The task: find the biaxial strain in the (0001) plane at which the band gap of YSc3Al3N7 (R3m) comes to 0.26 eV, within 0.01 eV. The runs use PBEsol in Quantum ESPRESSO. Only a limited set of settings is available. It consists of 0, +1.2, +2.4 and +3.6 %.

Run one is at +3.6 %. It yields 0.29 eV.

At the end of the range, the first run gave a value that is too high. That leaves settings on one side only. Next is +2.4 %, which gives 0.26 eV. Close enough. The target of 0.26 eV is reached, and the search ends after two runs.